Among 10 crystals that contain strontium, one with a shear modulus of 52.6 GPa, within 3.0 GPa, is to be found. Candidates are calculated one by one with PBEsol in GPAW. For each candidate, the formation energy is available from earlier calculations, as listed here.

<table>
<tr><th>candidate</th><th>structure</th><th>formation energy (eV/atom)</th></tr>
<tr><td>Sr2WMoO8</td><td>I-4</td><td>-2.6553</td></tr>
<tr><td>SrSiAs2</td><td>I-42d</td><td>-0.6058</td></tr>
<tr><td>SrO</td><td>P6_3/mmc</td><td>-2.7151</td></tr>
<tr><td>SrCaO2</td><td>P-6m2</td><td>-2.7782</td></tr>
<tr><td>Sr2AgPtAs2</td><td>P-6m2</td><td>-0.8791</td></tr>
<tr><td>SrSnO3</td><td>cubic perovskite</td><td>-2.2889</td></tr>
<tr><td>SrSiO3</td><td>cubic perovskite</td><td>-2.8492</td></tr>
<tr><td>SrCa3O4</td><td>C2/m</td><td>-2.9445</td></tr>
<tr><td>BaSrHfTiO6</td><td>Pmmm</td><td>-3.2843</td></tr>
<tr><td>SrAl2</td><td>P6/mmm</td><td>-0.1993</td></tr>
</table>

For crystals that contain strontium, earlier results suggest that the shear modulus tends to be lower when the formation energy is higher. We let this guide the search. For the first candidate, Sr2WMoO8, we obtain a shear modulus of 33.5 GPa. The value falls short, which points to a crystal with a lower formation energy. For BaSrHfTiO6 (formation energy -3.2843 eV/atom) the calculation yields 106.3 GPa. Drawing a straight line through the last two points, we expect the target near a formation energy of -2.8203 eV/atom. The closest remaining candidate is SrSiO3, at -2.8492 eV/atom, which yields 159.9 GPa. Contrary to the rule of thumb, SrSiO3 takes us further from the target. Other factors besides the formation energy must play a role, and we carry on. Since the value is too high, we look for a higher formation energy. SrO, at -2.7151 eV/atom, gives 25.5 GPa. The result is below the target. The next candidate should have a lower formation energy, so we take SrCaO2 (-2.7782 eV/atom) and obtain 52.0 GPa. Since this crystal meets the target, the search is finished after five runs.